## Picking a crystal by volume per atom among crystals that contain rubidium

Which of 10 crystals that contain rubidium has a volume per atom of 16.3 Å³, within 1.0 Å³? The volume per atom is calculated with HSE06 in VASP, one candidate at a time.

Below, the known mean atomic mass of each candidate is listed:

```
candidate        structure  mean atomic mass (u)
Rb3TeF               Pm-3m                 80.60
Cs2Rb2Br2O          I4/mmm                 87.51
Rb2Li2Br2O          I4/mmm                 51.52
RbNbO3                P4mm                 45.27
CsRbPb2Br6          P4/mmm                111.22
Rb2O          antifluorite                 62.31
RbMg4As2P           P4/mmm                 45.44
RbKS                P4/nmm                 52.21
Cs3RbPb4Br12         Im-3m                113.59
Rb2KNb3O9             P3m1                 42.18
```

In earlier results for crystals that contain rubidium, crystals with a higher mean atomic mass mostly show a larger volume per atom. That is the rule used here to select candidates.

Starting with Rb3TeF, the result is 34.3 Å³. The result is too high, so the search moves to a lower mean atomic mass. For Rb2KNb3O9, with 42.18 u, the value is 13.4 Å³. Drawing a straight line through the last two results gives a mean atomic mass of about 47.51 u. The closest remaining candidate is RbMg4As2P, at 45.44 u, which gives 25.4 Å³. Too high. A lower mean atomic mass is needed, so RbNbO3 (45.27 u) is next, giving 16.5 Å³. That is within the tolerance, so this crystal is the answer, found after four runs.